We search 16 crystals that contain gallium for a band gap of 1.1 eV, within 0.2 eV, running GLLB-SC in GPAW on a single candidate at each step. Before these calculations, we relax all crystal structures with LDA. The mean atomic mass of each candidate is already known and appears in the table below.

\begin{tabular}{lrr}
\hline
candidate & structure & mean atomic mass (u) \\
\hline
Ga3AlN4 & Cm & 37 \\
Al2GaInO6 & Cm & 33 \\
Ga2O3 & C2/m & 37 \\
GaBP2 & R3m & 36 \\
GaN & zinc blende & 42 \\
GaAlAs2 & Cm & 62 \\
Ga3InO6 & R3 & 42 \\
GaAlN2 & Pmc2\_1 & 31 \\
GaIn2P3 & Cm & 65 \\
AlGaIn2P4 & Pmm2 & 56 \\
GaAlAs2 & P-4m2 & 62 \\
AlGa6InAs6P2 & Cm & 67 \\
GaCuSe2 & I-42d & 73 \\
GaInN2 & Pmn2\_1 & 53 \\
AgGaS2 & I-42d & 60 \\
GaAlP2 & P-4m2 & 40 \\
\hline
\end{tabular}

The search draws on earlier results for crystals that contain gallium, which show that a higher mean atomic mass mostly comes with a smaller band gap. First, we calculate Al2GaInO6 and obtain 5.2 eV. The result lies above the target. We move to a higher mean atomic mass and take GaCuSe2 (73 u), which yields 1.1 eV. With this result, the crystal matches the target, and the search finishes.